# A target density among crystals of space group R-3m

Calculations with r2SCAN in the unnamed plane-wave code are used to find which of 10 crystals of space group R-3m reaches a density of 6.1 g/cm³, within 0.1 g/cm³. We go through the candidates one by one.

The mean atomic mass of every candidate is known beforehand and is shown below.

| candidate | mean atomic mass (u) |
|---|---|
| KAgCl2 | 54 |
| CaCdF4 | 38 |
| Ca2SeO | 44 |
| BaCaS2 | 60 |
| C | 12 |
| AuSi | 113 |
| NaTiO2 | 26 |
| Sn | 119 |
| MoS2 | 53 |
| GaAlAs2 | 62 |

Earlier results for crystals of space group R-3m show that those with a higher mean atomic mass mostly have a higher density. We use this to guide the choice.

First in line is BaCaS2. The calculated density is 3.6 g/cm³. That is too low, so next we pick a crystal with a higher mean atomic mass: AuSi, at 113 u. It gives 11.0 g/cm³. The value is above the target. We therefore choose GaAlAs2, which has a lower mean atomic mass of 62 u, and obtain 5.5 g/cm³. Let us take stock. The results so far, combined with the rule that guided our choices, say that the crystal we seek should have a mean atomic mass between 62 u and 113 u. Checking the list of untried candidates, we find none in this range. The search therefore ends without a find. For comparison, the closest value seen across three runs was 5.5 g/cm³, for GaAlAs2.